Using UPET with PET-MAD-S 1.6, we determine the biaxial strain in the (001) plane at which the in-plane stress of FeN (zinc blende) comes to 3.68 GPa, allowing a tolerance of 0.70 GPa. Runs are limited to -2.4, -1.2, +1.2 and +2.4 %, and no intermediate settings are available.

We begin at +2.4 %, which gives 7.67 GPa.

So far the value is too high. It is known that more stretching needs more tensile stress. The search therefore moves to -1.2 %, which gives -3.39 GPa.

Drawing a straight line through the two most recent points gives about +1.1 % for the target. The closest setting we can use is +1.2 %, and it yields 3.89 GPa.

The deviation from the target is now within the tolerance. In all, three runs were made.

The table below gives the complete set of runs described here, in chronological order.

<table>
<tr><th>strain (%)</th><th>in-plane stress (GPa)</th></tr>
<tr><td>2.4</td><td>7.67</td></tr>
<tr><td>-1.2</td><td>-3.39</td></tr>
<tr><td>1.2</td><td>3.89</td></tr>
</table>